## Which crystal to pick among films with (010) faces for a target electron affinity

The goal here is to find, among 13 films with (010) faces, one with an electron affinity of 2.1 eV, within 0.1 eV. Candidates were calculated one after another with RPBE in VASP 6.6.1. The geometries used here come from an earlier relaxation with PBEsol, not with the method that produced the tabulated values. For reference, here is the band gap of every candidate, taken from previous calculations.

```
candidate       crystal structure              film  band gap (eV)
Pb6SeS5(010)                 C2/m            18.9 Å          0.162
PbF2(010)                    Pnma             3.9 Å          4.561
PtI2(010)                  P2_1/c             8.5 Å          0.635
Ge2SeS(010)                    Cm             3.8 Å          1.081
CaH2(010)                    Pnma             5.3 Å          3.050
Ba2LaTaO6(010)               C2/m            12.1 Å          2.317
PtGeO3(010)                    Cc            17.6 Å          0.451
Nb2O5(010)                   Pmmn            12.9 Å          1.279
Mg3ZnO4(010)                 C2/m             6.0 Å          1.561
Ta2O5(010)                   Cmmm             6.5 Å          2.012
SiGe(010)                    Imm2  12.9 Å, H-capped          0.557
TaAlO4(010)                  C2/c            15.0 Å          3.133
ScAlGaN3(010)                Imm2             6.5 Å          1.972
```

Within films with (010) faces, the band gap and the electron affinity have mostly moved in opposite directions in earlier results: a larger band gap, a smaller electron affinity. That helps decide where to look. First in line is Ta2O5(010). Its electron affinity is 3.4 eV. Since the value is too high, the next candidate should have a larger band gap. That is TaAlO4(010), at 3.133 eV, and it yields 3.7 eV. Here TaAlO4(010) moved the result away from the target, against expectation from the rule of thumb. The band gap alone does not settle it, and we go on. Since the value is too high, the next candidate should have a larger band gap. That is PbF2(010), at 4.561 eV, and it yields 2.1 eV. That matches the target of 2.1 eV, and the search ends with this crystal.